Using PBE+D3(BJ) in VASP 6.6.1, the biaxial strain in the (0001) plane was adjusted from run to run to bring the mean nearest-neighbour distance of ZrHfSnS6 (P3m1) to 2.5670 Å, within 0.0010 Å. The available settings are limited to 0, +0.75, +1.5 and +2.25 %.

Run 1 is at +0.75 % and gives 2.5635 Å. The value so far is too low. Since stretching a crystal usually moves its atoms apart, the next run used +2.25 %, which gave 2.5763 Å.

On a straight-line estimate the target falls at about +1.16 %, so the next run is at the nearest setting, +1.5 %. It gives 2.5699 Å. The search closes with no setting found. +1.5 % gives the closest result, 2.5699 Å, and is one of the two neighbouring settings +0.75 % and +1.5 % whose results bracket 2.5670 Å. Joining those results with a straight line gives about +1.16 % for the target.

Each run mentioned above appears in the table that follows, listed in the order in which it was carried out.

```
strain (%)  mean nearest-neighbour distance (Å)
0.75                                     2.5635
2.25                                     2.5763
1.5                                      2.5699
```